The task is to find the pressure that brings the maximum zone-centre phonon frequency without LO shift of Al2O3 (R-3c) to 803.30 cm⁻¹, within 5.00 cm⁻¹. Calculations with PBEsol in VASP 6.6.1 answer it. We restrict the search to 0, 5, 10, 15 and 20 GPa, since the setup allows runs at these settings only.

We start at 0 GPa and get 734.14 cm⁻¹. At the outermost setting the first run gives a value that is too low. The remaining candidates all lie on one side, and the next run, with 5 GPa, gives 758.50 cm⁻¹. A linear estimate from the last two runs puts the target near 14.2 GPa. We run the nearest available setting, 15 GPa, and get 803.27 cm⁻¹. This lies within the tolerance, and the search closes after three runs.

The following table collects every run from the steps above in the order we carried them out.

| pressure (GPa) | max. phonon at Γ, no LO shift (cm⁻¹) |
|---|---|
| 0 | 734.14 |
| 5 | 758.50 |
| 15 | 803.27 |